Search for a target band gap among crystals of space group C2

The question considered is which of 8 crystals of space group C2 reaches a band gap of 0.719 eV, with a tolerance of 0.090 eV. The band gap is computed candidate by candidate, with r2SCAN+SOC in the unnamed code.

Earlier calculations give the following values of volume per atom for the candidates.

| candidate | volume per atom (Å³) |
|---|---|
| Ga3In2As5 | 24.879 |
| Cd2SiGeAs2P2 | 23.156 |
| Ga3In2Sb5 | 31.261 |
| TiSiO4 | 17.499 |
| ZnAg2SiSe2S2 | 22.299 |
| ZnAu2SiSe2S2 | 22.271 |
| Li2ZnSiSe2S2 | 20.659 |
| ZnCu2SiSe2S2 | 19.428 |

Earlier results for crystals of space group C2 show that those with a larger volume per atom mostly have a smaller band gap. This guides the choice of the next candidate.

1. The first calculation, for ZnAg2SiSe2S2, yields 1.231 eV.
2. To bring the result down, a crystal with a larger volume per atom is chosen, namely Ga3In2As5 at 24.879 Å³, and it yields 0.436 eV.
3. The straight line through the two most recent results reaches the target at a volume per atom of about 23.961 Å³. Cd2SiGeAs2P2, whose volume per atom of 23.156 Å³ is nearest, yields 1.160 eV.

The search ended without a match. Taken together, the results so far and the search rule place the wanted crystal at a volume per atom between 23.156 Å³ and 24.879 Å³, but none of the untried candidates falls in that range. The closest result was that of Ga3In2As5, at 0.436 eV.